### A search of crystals that contain selenium for a given mean nearest-neighbour distance

Which of 10 crystals that contain selenium has a mean nearest-neighbour distance of 2.304 Å, within 0.020 Å? The mean nearest-neighbour distance is calculated with MACE-MPA-0 in MACE, one candidate at a time.

The following table gives the mean atomic mass, known in advance, for all candidates:

```
candidate,structure,mean atomic mass (u)
RbHgSe,Cmcm,121.7
Ge4Se5S3,C2,65.1
YFeNi4Se8,F-43m,72.2
NiCu2Se3,P-6m2,70.4
ZrHfTi2Se8,Pmm2,83.1
Cd3Se2S,P-3m1,87.9
Zn2CdHgTe2Se2,Cmm2,107.1
CaOsSe3,I4/mcm,93.4
Mg2ZnCdSe4,Pm,67.8
Mg2Sn2SeS3,Pm,57.6
```

The choice is guided by earlier results. For crystals that contain selenium, a higher mean atomic mass mostly means a larger mean nearest-neighbour distance. The search begins with NiCu2Se3. The result is 2.355 Å. Too high. Next comes Ge4Se5S3, whose mean atomic mass is lower at 65.1 u. Its result is 2.312 Å. This is within the tolerance. The search is complete.